Which of 9 single layers has a maximum atomic spin moment of 3.1 μB, within 0.1 μB? The maximum atomic spin moment is calculated with r2SCAN+D3(BJ) in the unnamed plane-wave code, one candidate at a time.

For every candidate, earlier calculations provide the mean nearest-neighbour distance, listed below.

\begin{tabular}{lr}
\hline
candidate & mean nearest-neighbour distance (Å) \\
\hline
Nb3ReSe8 & 2.56 \\
VSnS4 & 2.43 \\
VBiTe3 & 2.87 \\
NaTiWO4 & 2.06 \\
LaNdTe6 & 3.17 \\
LaNdSe6 & 2.89 \\
ZrHfV2Se8 & 2.57 \\
VMoO5 & 1.71 \\
CuCl2 & 2.28 \\
\hline
\end{tabular}

Previous results for single layers point to a simple pattern. Where the mean nearest-neighbour distance is larger, the maximum atomic spin moment is mostly larger as well, and the search follows that.

The first candidate is CuCl2, with a maximum atomic spin moment of 0.6 μB. The result is below the target. Moving to a larger mean nearest-neighbour distance, we try LaNdTe6 (3.17 Å), which gives 3.1 μB. That matches 3.1 μB closely enough, so this crystal is the one.